## Pressure needed to reach a target density for Mg3PbS4 (R3m)

Goal: find the pressure at which Mg3PbS4 (R3m) has a density of 3.592 g/cm³ within 0.020 g/cm³, using PET-MAD-S 1.6+D3(BJ) calculations in UPET. Runs are possible only at 0, 1.5, 3, 4.5 and 6 GPa.

The search begins at 0 GPa, with a result of 3.405 g/cm³. So far the result is too low. Because pressure raises the density, the search turns to 1.5 GPa. The run there gives 3.501 g/cm³. From the last two results, a straight line suggests roughly 2.9 GPa. The nearest choice is 3 GPa, which gives 3.590 g/cm³. The target of 3.592 g/cm³ is met within the tolerance, and the search is complete after three runs.